## Strain along [110] under uniaxial stress required for a target density in Al2SbAs (P4/mmm)

The aim is the strain along [110] under uniaxial stress at which Al2SbAs (P4/mmm) has a density of 5.017 g/cm³, within 0.008 g/cm³. Runs with HSE06 in the unnamed code are used to find it. The available settings are limited to -1.2, 0, +1.2 and +2.4 %.

The search starts at +2.4 %, which gives 4.926 g/cm³.

So far the value was too low. The next setting, 0 %, lies on the side indicated by the fact that stretching a crystal usually lowers its density. Its result was 4.997 g/cm³.

A straight line through the last two runs reaches the target at about -0.7 %. The nearest available setting, -1.2 %, gives 5.035 g/cm³.

Settings -1.2 % and 0 % are neighbours, and the target of 5.017 g/cm³ lies between their results. Neither result falls within the tolerance. The closest is -1.2 %, with 5.035 g/cm³. A linear interpolation between the two reaches the target at about -0.6 %.